Progress on matching a set density among crystals of space group Cmmm

The question for this part of the work was which of 12 crystals of space group Cmmm reaches a density of 7.31 g/cm³, within 0.40 g/cm³. We answered it with PET-OMat-S calculations in UPET, one candidate after another.

For each candidate we already had the mean atomic mass, as shown in the following table.

```json
[
  {"candidate": "FeCo", "mean atomic mass (u)": 57.39},
  {"candidate": "NbFeO4", "mean atomic mass (u)": 35.46},
  {"candidate": "FePd3", "mean atomic mass (u)": 93.78},
  {"candidate": "YScAlN3", "mean atomic mass (u)": 33.81},
  {"candidate": "GaInN2", "mean atomic mass (u)": 53.14},
  {"candidate": "ScTaIn2", "mean atomic mass (u)": 113.89},
  {"candidate": "VRe3", "mean atomic mass (u)": 152.39},
  {"candidate": "TiNb", "mean atomic mass (u)": 70.39},
  {"candidate": "MnNi2Pd2Pt3", "mean atomic mass (u)": 121.30},
  {"candidate": "LaZn2Pt3", "mean atomic mass (u)": 142.48},
  {"candidate": "VPbO4", "mean atomic mass (u)": 53.69},
  {"candidate": "MgCd3S4", "mean atomic mass (u)": 61.22}
]
```

The selection was guided by the trend seen earlier for crystals of space group Cmmm, in which a higher mean atomic mass mostly comes with a higher density.

The search opened with FePd3, which gave 10.62 g/cm³.

The result was too high. We therefore chose a candidate with a lower mean atomic mass, FeCo with 57.39 u, and obtained 8.37 g/cm³.

From a linear estimate based on the last two results we expected the target near a mean atomic mass of 40.25 u, so we took NbFeO4, the closest remaining candidate at 35.46 u, and obtained 5.07 g/cm³.

The last two results, joined by a straight line, suggest a mean atomic mass of about 50.35 u. The nearest remaining candidate is GaInN2 (53.14 u), for which we found 7.69 g/cm³.

The search therefore stopped with this crystal as the one being looked for.